The aim is to find which of 11 crystals that contain tellurium has a degree of spin polarisation near the Fermi level of 83.89 %, to within 2.00 %. The degree of spin polarisation near the Fermi level is calculated for one candidate at a time with r2SCAN+rVV10 in VASP 6.6.1. The candidates and their volume per atom, as obtained in earlier calculations, are tabulated below.

| candidate | volume per atom (Å³) |
|---|---|
| ReMoTe4 (P-6m2) | 25.97 |
| VPt2Te6 (C2/m) | 25.81 |
| Cr2SbTe (P-6m2) | 22.05 |
| FeBiTe3 (cubic perovskite) | 27.46 |
| LaFeTe3 (cubic perovskite) | 28.57 |
| VTe2 (CdI2 type) | 25.98 |
| Cr2TeI2O (Pmm2) | 25.52 |
| Ga2Fe2Te5 (P-3m1) | 27.42 |
| MnTe2 (P6_3mc) | 26.75 |
| VTe2 (P6_3mc) | 26.40 |
| MnTeS (P-6m2) | 22.23 |

Previous results show a tendency, within crystals that contain tellurium, for a larger volume per atom to go with a lower degree of spin polarisation near the Fermi level. This informs the order in which candidates are examined.

1. Cr2SbTe is taken first, and its degree of spin polarisation near the Fermi level is 91.78 %.
2. Since the result is above the target, MnTeS is chosen next for its larger volume per atom of 22.23 Å³. Its result is 83.92 %.

With this the search is complete after two runs: this is the crystal required.